Step by step: setting the in-plane stress of HfSnS4 (Cmmm) with the biaxial strain in the (001) plane

Our goal is an in-plane stress of -1.213 GPa for HfSnS4 (Cmmm), within 0.200 GPa, and the setting we can change is the biaxial strain in the (001) plane. We find it by running PBE calculations in VASP. We cannot choose any setting we like here. The only ones we can run are -2, -1, +1 and +2 %.

The first run, at -2 %, gives -2.372 GPa. Let us use what we know from physics. The current value is too low, and more stretching needs more tensile stress. That points us toward -1 %, and the calculation gives -1.155 GPa.

That result lies within the tolerance, and we can stop here. The search took two runs. To hit -1.213 GPa exactly, we would need a setting of about -1.05 %, as an interpolation between the runs shows.